A target surface energy among films with (11-20) faces

We seek a crystal with a surface energy of 0.49 J/m², within 0.03 J/m², among 10 films with (11-20) faces. Each candidate is calculated in turn with PBEsol, using Quantum ESPRESSO. For each candidate, earlier calculations provide the mean nearest-neighbour distance. They are summarised below.

| candidate | crystal structure | film | mean nearest-neighbour distance (Å) |
|---|---|---|---|
| BaSi2(11-20) | P6/mmm | 8.2 Å | 2.72 |
| GaBP2(11-20) | P3m1 | 5.2 Å | 2.03 |
| GaInBiSb(11-20) | R3m | 9.1 Å | 2.73 |
| Na2TaNbO6(11-20) | R-3 | 8.2 Å | 1.99 |
| GaInP2(11-20) | P3m1 | 4.0 Å | 2.34 |
| NiSe(11-20) | R3m | 14.8 Å | 2.33 |
| CoPd(11-20) | WC type | 6.6 Å | 2.42 |
| MgScGaO4(11-20) | R3m | 8.2 Å | 1.93 |
| ZnCdO2(11-20) | P3m1 | 8.4 Å | 1.98 |
| ScGaHgO4(11-20) | R3m | 6.7 Å | 1.96 |

Among films with (11-20) faces, a larger mean nearest-neighbour distance mostly goes with a smaller value of the surface energy, according to earlier results. The search uses this relation. The search starts with GaBP2(11-20), which gives 0.79 J/m². The value exceeds the target, so the search moves to a larger mean nearest-neighbour distance. The next candidate, NiSe(11-20), has 2.33 Å. It yields 0.70 J/m². This result is too high. A crystal with a larger mean nearest-neighbour distance is taken next. This is CoPd(11-20), with a mean nearest-neighbour distance of 2.42 Å, and it gives 2.15 J/m². Contrary to the expected trend, CoPd(11-20) takes the value further from the target. This shows that the mean nearest-neighbour distance is not the only factor. The search continues. Since the result is too high, a candidate with a larger mean nearest-neighbour distance is chosen. GaInBiSb(11-20) has a mean nearest-neighbour distance of 2.73 Å and gives 0.36 J/m². Fitting a straight line through the last two results points to a mean nearest-neighbour distance of about 2.71 Å. BaSi2(11-20) is the closest candidate left, at 2.72 Å, and gives 0.51 J/m². This crystal is therefore the one sought, and the search ends.